Target maximum atomic spin moment within a group of films that contain nickel

Target: a maximum atomic spin moment of 2.5 μB, within 0.1 μB. Candidates: 8 films that contain nickel. Each is calculated in turn with vdW-DF-C09 in SIESTA 5.4.2. Relaxation of the structures was done earlier, with PBEsol. Density of states near the Fermi level for each candidate, from earlier calculations:

```
candidate	crystal structure	film	DOS within 0.2 eV of the Fermi level (states/eV per atom)
Ni3Pd2Pt(100)	–	13 Å, Pt at the surface	1.7
Ni3CuPd2(100)	–	13 Å, Cu at the surface	1.5
Ni3AuPd2(100)	–	13 Å, Au at the surface	1.5
NiAu(001)	C2/m	17.1 Å	1.3
FeNi(001)	C2/m	8.5 Å	0.9
Co3Ni2Ir(10-10)	P-3m1	8.8 Å	1.3
NiCu(100)	C2/m	4.0 Å	1.1
Mn2NiPd(110)	P4/mmm	6.1 Å	0.6
```

For films that contain nickel, earlier results indicate that the maximum atomic spin moment is mostly smaller where the density of states near the Fermi level is higher. The search uses this to decide which candidate to try. The search starts with Mn2NiPd(110). The result is 4.0 μB. Too high, so the search moves to a higher density of states near the Fermi level. NiCu(100) has 1.1 states/eV per atom and gives 0.4 μB. A straight line through the last two results puts the target at a density of states near the Fermi level of about 0.8 states/eV per atom. Of the candidates left, FeNi(001) comes nearest, with 0.9 states/eV per atom. It gives 3.0 μB. The search ended without a match after three runs. The results so far and the search rule place the wanted density of states near the Fermi level between 0.9 states/eV per atom and 1.1 states/eV per atom. None of the untried candidates falls in that range. The closest result was that of FeNi(001), with 3.0 μB.